**Si (diamond): adjusting thickness of a hydrogen-capped film with (001) faces to reach a prescribed electron affinity**

The question addressed is which thickness of a hydrogen-capped film with (001) faces brings the electron affinity of Si (diamond) to 3.136 eV, within 0.030 eV. Answers are obtained from LAK calculations carried out in VASP. The calculations were performed on structures that had been relaxed with PBE beforehand. Within this study, a crystal can be evaluated at 4.1, 9.6, 15 and 20.5 Å only.

A first calculation is made at 15 Å and returns 3.623 eV. The value is too high. Since one run alone does not indicate the direction, a further calculation is performed at 20.5 Å. It yields 3.684 eV.

The previous step proved to be in the wrong direction, and a run at 4.1 Å, on the opposite side, returns 3.156 eV. This value satisfies the tolerance, and the search therefore ends.

The runs described above are listed below in the order in which they were carried out.

```json
[
  {"thickness (Å)": 15, "electron affinity (eV)": 3.623},
  {"thickness (Å)": 20.5, "electron affinity (eV)": 3.684},
  {"thickness (Å)": 4.1, "electron affinity (eV)": 3.156}
]
```